### Finding the pressure that gives ZrWO5 (I4mm) a wanted density

The task in this entry is to find the pressure at which the density of ZrWO5 (I4mm) comes to 4.413 g/cm³, with a tolerance of 0.010 g/cm³. I use PBEsol in VASP. Only the settings 0, 1.5, 3, 4.5 and 6 GPa are open to calculation.

At 6 GPa the result is 4.518 g/cm³.

Because pressure raises the density, a value that is too high tells me which side to search. I choose 4.5 GPa and obtain 4.464 g/cm³.

Drawing a straight line through the two latest results, I expect the target at roughly 3.1 GPa. The nearest setting I can use is 3 GPa. It gives 4.413 g/cm³.

The result 4.413 g/cm³ at 3 GPa lies close enough to 4.413 g/cm³, and I stop here, having made three runs.